## Search over biaxial strain in the (0001) plane for a set volume per atom of AlInO3 (R3m)

The question is which biaxial strain in the (0001) plane brings the volume per atom of AlInO3 (R3m) to 11.53 Å³, within 0.03 Å³. Calculations with PBE in VASP 6.6.1 answer it. Runs are possible only at -2.4, -1.2, 0, +1.2 and +2.4 %.

The search starts at 0 %. The result is 11.24 Å³. The value so far is too low. It is known that stretching a crystal usually gives it more volume. This points to +2.4 %. The run there gave 11.55 Å³. This is within the tolerance. The search ends.